**Finding a crystal with a target ionisation energy among films that contain lead**

Which of 14 films that contain lead has an ionisation energy of 4.426 eV, within 0.060 eV? To answer this, we run LAK calculations in VASP, one candidate at a time. We first relax all structures with PBEsol and then carry out the calculations on them.

Earlier calculations supply the band gap for all candidates, and I list them here.

| candidate | crystal structure | film | band gap (eV) |
|---|---|---|---|
| PbF2(010) | Pnma | 7.7 Å | 4.9 |
| Sr3Pb2S5(001) | – | 15 Å, Pb at the surface | 1.8 |
| Pb5TeSe2S2(11-20) | R-3m | 8.6 Å | 1.5 |
| PbSe(110) | – | 9 Å, Pb at the surface | 1.5 |
| PbS(001) | rock salt | 14.7 Å | 1.3 |
| PbSnS2(110) | P4/mmm | 5.9 Å | 1.6 |
| Pb2SeS(11-20) | R-3m | 8.5 Å | 1.6 |
| PbTe(001) | rock salt | 16.1 Å | 1.1 |
| CdPbTeSe(11-20) | P3m1 | 6.9 Å | 1.9 |
| Pb2TeSe(11-20) | R-3m | 4.4 Å | 1.5 |
| BaPbH2Cl2(100) | – | 9 Å, Pb at the surface | 2.6 |
| MgPbO2(100) | P4/nmm | 8.0 Å | 2.1 |
| Pb3Te2Se(110) | I4/mmm | 12.7 Å | 1.4 |
| PbCl2(100) | Pnma | 15.1 Å | 3.4 |

To choose the next candidate, I rely on earlier results for films that contain lead: those with a larger band gap mostly have a higher ionisation energy.

1. Our first calculation treats BaPbH2Cl2(100) and gives an ionisation energy of 5.150 eV.
2. To bring the result down, we look for a crystal with a smaller band gap. Pb5TeSe2S2(11-20), at 1.5 eV, gives 4.789 eV.
3. Since the last value is too high, the next candidate is PbS(001), with a smaller band gap of 1.3 eV. We obtain 4.434 eV.

The result falls within the tolerance, so this is the crystal the search is after.